## Candidates with a given mean nearest-neighbour distance from crystals of space group I4/mmm that contain gold

Among 11 crystals of space group I4/mmm that contain gold, one with a mean nearest-neighbour distance within 0.020 Å of 2.580 Å is sought. Calculations with MACE-MPA-0 in MACE are run for one candidate at a time.

Below, each candidate is shown with its mean atomic mass, which is available in advance.

\begin{tabular}{lr}
\hline
candidate & mean atomic mass (u) \\
\hline
TiAu2 & 147.27 \\
AuSn3 & 138.28 \\
LuAu2 & 189.64 \\
YAu2 & 160.95 \\
Cs2AuF4 & 76.97 \\
AlCu5Au2 & 92.33 \\
CuAu2 & 152.50 \\
Hf2Au & 184.65 \\
YAu2Si2 & 107.80 \\
NdAu2Sn2 & 155.12 \\
Y2AuO4 & 62.68 \\
\hline
\end{tabular}

Within crystals of space group I4/mmm that contain gold, earlier results point to a larger mean nearest-neighbour distance for those with a higher mean atomic mass, in most cases. This serves as a guide in the search.

The search begins with LuAu2, which gives 2.953 Å.

The result exceeds the target. Moving to a lower mean atomic mass, the next candidate is AuSn3 (138.28 u), which gives 3.253 Å.

The result for AuSn3 moved away from the target, against the rule of thumb, so mean atomic mass is not all that counts. The search goes on. Since the value is above the target, a candidate with a lower mean atomic mass is chosen: Y2AuO4, at 62.68 u. Its result is 2.199 Å.

A linear estimate from the last two results gives a mean atomic mass of about 90.01 u. With 92.33 u, AlCu5Au2 is the closest of the remaining crystals, and it yields 2.578 Å.

With this result, the search has found its crystal.